# Strain along [010] under uniaxial stress as a control parameter for the mean nearest-neighbour distance of Al7GaP8 (Pm)

The question is at which strain along [010] under uniaxial stress the mean nearest-neighbour distance of Al7GaP8 (Pm) reaches 2.3693 Å, within 0.0001 Å. We answer it with r2SCAN calculations in the unnamed code. Each run must use one of the settings -2, -1, 0, +1 and +2 %. Other settings are not available.

We begin with 0 %, which yields 2.3682 Å. Known from physics: stretching a crystal usually moves its atoms apart. With the current value too low, the search moves to +1 % and obtains 2.3692 Å. With this, the target of 2.3693 Å is met within the tolerance, and the search stops.